The pressure giving a density of 9.29 g/cm³ ± 0.02 g/cm³ for InFeCo2 (Heusler) is sought. Runs are made with PBE in GPAW. Calculations can be carried out at 0, 3, 6 and 9 GPa and at no other settings.

Starting at 3 GPa, a value of 9.14 g/cm³ is found.

Result so far: too low. It is known that pressure raises the density. Accordingly, 6 GPa was run next and gave 9.29 g/cm³. The result lies within the tolerance of the target, so the search was ended after two runs.